We search for the share of In replaced by Sc at which the band gap of InAlN2 (P3m1) equals 2.63 eV within 0.10 eV, using PBEsol in Quantum ESPRESSO 7.5. Runs can only be done at 0, 33.3, 66.7 and 100 %. Nothing in between is available.

A first run at 100 % gives a value of 3.23 eV.

With the first run at an extreme setting giving too high a value, there was only one way to go, and 66.7 % was run next, giving 2.59 eV.

This lies within the tolerance, and the search ends.

Between the runs, interpolation gives about 68.8 % as the point of exactly 2.63 eV.